Finding a target formation energy among crystals that contain silicon

Which of 13 crystals that contain silicon has a formation energy of −2.44 eV/atom, within 0.08 eV/atom? This is answered by calculating the formation energy of one candidate at a time, with PBE+U in VASP 6.6.1.

Below, the candidates are listed with their mean atomic mass, which did not need to be calculated for the search.

```
candidate    structure  mean atomic mass (u)
LiEuPdSi2       P4/nmm                 64.30
RbNiSiO4        Pna2_1                 33.75
GdAu4Si2      P4_2/mmc                143.04
GdTbPt2Si4        Immm                102.34
Li3Cr3SiO8          P2                 22.19
LiGd2Si3        P6/mmm                 67.62
RbGdSiS4          P2_1                 57.01
EuRe2SiB          Cmcm                112.66
CrCuSi2O6         C222                 26.77
KFeSi3O8           P-1                 23.63
Eu2YSi2Ge3        Fdd2                 83.36
FeCo3Si2O8        Imma                 29.77
Gd2Cu4SiGe3       P4mm                 81.47
```

The choice of candidates is guided by earlier results for crystals that contain silicon. In these, a higher mean atomic mass has mostly come with a higher formation energy.

For the first candidate, EuRe2SiB, the calculation gives −0.19 eV/atom.

The last result is too high, so a crystal with a lower mean atomic mass is next: KFeSi3O8, whose mean atomic mass is 23.63 u. It gives −2.88 eV/atom.

By a linear estimate from the last two results, the target corresponds to a mean atomic mass near 38.19 u. The closest remaining candidate is RbNiSiO4 (33.75 u), which yields −2.17 eV/atom.

A linear estimate from the last two results places the target near a mean atomic mass of 29.90 u. The closest remaining candidate is FeCo3Si2O8, at 29.77 u. It gives −2.13 eV/atom.

The result for FeCo3Si2O8 moved away from the target, against the rule of thumb. So the mean atomic mass is not all that counts, and the search continues. To bring the result down, the search picks a crystal with a lower mean atomic mass: CrCuSi2O6 (26.77 u). It gives −2.44 eV/atom.

This crystal meets the target of −2.44 eV/atom, which ends the search.